This exercise looks for a density of 5.912 g/cm³, within 0.100 g/cm³, among 10 crystals of space group I4/mmm that contain oxygen. Candidates are run one after the other with MACE-MPA-0 in MACE. The mean atomic mass of every candidate is already known and is listed below.

```
candidate      mean atomic mass (u)
Ba4ZrHf2TiO12                    62
Ca2SiO4                          25
Mg2SiO4                          20
Mg3Sn2As2O2                      55
Ca3Ru2O7                         36
Gd2Bi4IClO8                      90
Sc2CuO4                          31
Sr2SiO4                          38
Zn2CdO3                          49
Si2P2O                           27
```

Among crystals of space group I4/mmm that contain oxygen, a higher mean atomic mass has mostly gone with a higher density in earlier results. The search uses this to choose candidates.

The search begins with Sc2CuO4, which gives 4.724 g/cm³. The value is too low. Zn2CdO3, with a higher mean atomic mass of 49 u, comes next and gives 7.030 g/cm³. A straight line through the last two results puts the target at a mean atomic mass of about 40 u. Of those left, Sr2SiO4 comes nearest (38 u), and it gives 5.123 g/cm³. This search ends after three runs with no match for the target of 5.912 g/cm³. By the search rule, the mean atomic mass of the wanted crystal should lie between 38 u and 49 u. No candidate left on the list has a mean atomic mass there. The best result so far was that of Sr2SiO4, at 5.123 g/cm³.